On finding a specified density of states near the Fermi level among films that contain calcium

The question is which of 14 films that contain calcium has a density of states near the Fermi level of 0.84 states/eV per atom, within 0.03 states/eV per atom. The density of states near the Fermi level is calculated for one candidate at a time with PBEsol in GPAW. Earlier calculations provide the mean nearest-neighbour distance for all candidates. These values are collected below.

```json
[
  {"candidate": "BaSr2Ca(010)", "crystal structure": "–", "film": "13 Å, Ca at the surface", "mean nearest-neighbour distance (Å)": 3.9341},
  {"candidate": "CaPd2As2(100)", "crystal structure": "I4/mmm", "film": "8.6 Å", "mean nearest-neighbour distance (Å)": 2.5720},
  {"candidate": "BaCa2Si6(11-20)", "crystal structure": "–", "film": "12 Å, Ba at the surface", "mean nearest-neighbour distance (Å)": 2.5941},
  {"candidate": "Ca5Mg2(110)", "crystal structure": "–", "film": "14 Å, Mg at the surface", "mean nearest-neighbour distance (Å)": 3.4310},
  {"candidate": "CaAg(001)", "crystal structure": "Cmcm", "film": "4.6 Å", "mean nearest-neighbour distance (Å)": 2.8927},
  {"candidate": "CaAl2Si2(11-20)", "crystal structure": "P-3m1", "film": "6.2 Å", "mean nearest-neighbour distance (Å)": 2.5797},
  {"candidate": "CaAlSi(11-20)", "crystal structure": "–", "film": "10 Å, Ca at the surface", "mean nearest-neighbour distance (Å)": 2.6782},
  {"candidate": "SrCaCdPt2(010)", "crystal structure": "Imm2", "film": "8.8 Å", "mean nearest-neighbour distance (Å)": 2.7694},
  {"candidate": "Ca3Au(010)", "crystal structure": "Pnma", "film": "14.6 Å", "mean nearest-neighbour distance (Å)": 2.9892},
  {"candidate": "CaCO(100)", "crystal structure": "–", "film": "9 Å, C at the surface", "mean nearest-neighbour distance (Å)": 1.6453},
  {"candidate": "CaSi2(11-20)", "crystal structure": "–", "film": "8 Å, Ca at the surface", "mean nearest-neighbour distance (Å)": 2.6244},
  {"candidate": "CaBi2(001)", "crystal structure": "Cmcm", "film": "4.5 Å", "mean nearest-neighbour distance (Å)": 3.0639},
  {"candidate": "CaSi(001)", "crystal structure": "Cmcm", "film": "7.7 Å", "mean nearest-neighbour distance (Å)": 2.7283},
  {"candidate": "CaCo2As2(101)", "crystal structure": "I4/mmm", "film": "11.0 Å", "mean nearest-neighbour distance (Å)": 2.3882}
]
```

Among films that contain calcium, a larger mean nearest-neighbour distance has mostly gone with a higher density of states near the Fermi level in earlier results, and the choice is made accordingly.

The first calculation, for CaCO(100), yields a density of states near the Fermi level of 0.54 states/eV per atom. Being below the target, the result points to a crystal with a larger mean nearest-neighbour distance. For CaCo2As2(101), with 2.3882 Å, the calculation gives 0.70 states/eV per atom. By a linear estimate, the target corresponds to a mean nearest-neighbour distance of about 3.0382 Å. The candidate nearest to this, CaBi2(001) at 3.0639 Å, yields 0.84 states/eV per atom. Since this crystal matches the target of 0.84 states/eV per atom, the search concludes with it.